Using PBE+D3(BJ) in Quantum ESPRESSO, we calculate the maximum zone-centre phonon frequency without LO shift of 10 crystals with the rock-salt structure in sequence until one reaches 133.54 cm⁻¹ within 8.00 cm⁻¹.

Below, each candidate is given with its mean nearest-neighbour distance from prior calculations.

```
candidate	mean nearest-neighbour distance (Å)
CsF	3.0217
CsI	3.8497
CsBr	3.6324
CaSe	2.9344
NaH	2.3620
LaAs	3.0629
CsCl	3.4823
NaF	2.3226
MgS	2.5761
LaS	2.9093
```

Guided by earlier results for crystals with the rock-salt structure, in which the maximum zone-centre phonon frequency without LO shift is mostly lower where the mean nearest-neighbour distance is larger, the search proceeds accordingly.

For CsCl, the first candidate, the maximum zone-centre phonon frequency without LO shift comes out as 97.70 cm⁻¹.

Since the value lies below the target, we choose LaAs, a crystal with a smaller mean nearest-neighbour distance (3.0629 Å). It returns 131.29 cm⁻¹.

No further candidates need to be examined, since this crystal meets the tolerance.